### Finding the biaxial strain in the (010) plane at which NiSi (Pnma) reaches a given volume per atom

We wish to determine the biaxial strain in the (010) plane for which NiSi (Pnma) has a volume per atom of 11.59 Å³, allowing a tolerance of 0.01 Å³. Each trial is a calculation with PBEsol, carried out in VASP. Calculations are available only at the following settings: -2.4, -1.6, -0.8 and 0 %.

The first run, at 0 %, gives 11.81 Å³. We know from physics that stretching a crystal usually gives it more volume. With the present value too high, the appropriate next setting is -0.8 %, and the calculation there gives 11.74 Å³. Drawing a straight line through the two most recent points, we expect the target at roughly -2.51 %. The closest setting we can use is -2.4 %. It gives 11.59 Å³. This lies within the tolerance of the target, and the search ends here after three runs.